### Mean nearest-neighbour distance of W2Te3Se (P3m1) as a function of biaxial strain in the (0001) plane

At which biaxial strain in the (0001) plane does the mean nearest-neighbour distance of W2Te3Se (P3m1) come to 2.660 Å, within 0.001 Å? The question is addressed by calculations with PBE+D3(BJ), carried out in GPAW. Runs can be carried out at -2.4, -1.6, -0.8 and 0 %, and at no other settings.

For the first run, at −0.8 %, the value obtained is 2.656 Å. It is known that stretching a crystal usually moves its atoms apart. With the current value too low, the search therefore continues at 0 %, where the result is 2.660 Å. This lies within the tolerance, and the search ends.